At what share of Ti replaced by Ag does the maximum zone-centre vibration frequency of Ti (hcp) reach 215.18 cm⁻¹, to within 6.00 cm⁻¹? This is answered with a series of HSE06 calculations in the unnamed code. Runs are possible at 0, 25, 62.5 and 100 % and at no other setting.

The search begins with a run at 0 %. The result is 279.48 cm⁻¹. The first run used a setting at the end of the available range, and its result was too high. Only settings on one side therefore remain, and the next to try is 62.5 %, which gives 215.05 cm⁻¹. With this value inside the tolerance, the workflow finishes. Interpolated between runs, the exact value of 215.18 cm⁻¹ corresponds to about 62.4 %.